**Locating a prescribed density of states near the Fermi level among crystals of space group Cmmm**

Task: among 14 crystals of space group Cmmm, find one with a density of states near the Fermi level of 0.45 states/eV per atom (tolerance 0.05 states/eV per atom). Method: LDA, in Elk, one candidate per run. All structures were first relaxed with PBEsol.

Each candidate, with its mean atomic mass, which is already known:

| candidate | mean atomic mass (u) |
|---|---|
| Nb2VW3 | 131.38 |
| AuPt3 | 195.55 |
| NbMoO4 | 42.14 |
| NbAg | 100.39 |
| Zr2VW3 | 130.82 |
| AgMo | 101.91 |
| CuPt3 | 162.20 |
| Pt3Rh | 172.04 |
| AgPd3 | 106.78 |
| TaNbO4 | 56.31 |
| HfTiN | 80.12 |
| Cr3Ge | 57.15 |
| Al2NiRu | 53.43 |
| PdPt3 | 172.91 |

Among crystals of space group Cmmm, a higher mean atomic mass has mostly gone with a higher density of states near the Fermi level in earlier results. The choice of candidate follows this trend.

Starting with CuPt3, the density of states near the Fermi level comes out as 0.82 states/eV per atom.

Too high. Next candidate, lower in mean atomic mass: Nb2VW3 (131.38 u), with 0.68 states/eV per atom.

The linear estimate for the mean atomic mass is about 80.75 u, and of the remaining candidates HfTiN comes nearest, with 80.12 u. It gives 0.47 states/eV per atom.

The target is 0.45 states/eV per atom, and this crystal meets it. Total: three runs.